## Looking through crystals of space group P2_13 for a set volume per atom

The task is to find, among 11 crystals of space group P2_13, one with a volume per atom of 14.5 Å³, give or take 0.2 Å³. Each candidate is calculated in turn with LDA in Quantum ESPRESSO.

For every candidate, the mean atomic mass is already known:

| candidate | mean atomic mass (u) |
|---|---|
| MnGe | 63.78 |
| OsSi | 109.16 |
| IrAsSe | 115.37 |
| CoSi | 43.51 |
| FeSi | 41.97 |
| MgPt | 109.69 |
| TcSi | 62.54 |
| HfSO | 75.52 |
| RuGe | 86.85 |
| GaPt | 132.40 |
| ZrSO | 46.43 |

For crystals of space group P2_13, the mean atomic mass and the volume per atom tend to rise together. Earlier results show that a higher mean atomic mass mostly means a larger volume per atom. The search follows that hint.

The first calculation is for FeSi. It yields 10.4 Å³.

This is below the target. A candidate with a higher mean atomic mass should help, and OsSi has one, at 109.16 u. Its result is 13.1 Å³.

The result is too low. The next pick is GaPt, with a higher mean atomic mass of 132.40 u. It returns 14.4 Å³.

The result falls within the tolerance. This is the crystal the search set out to find.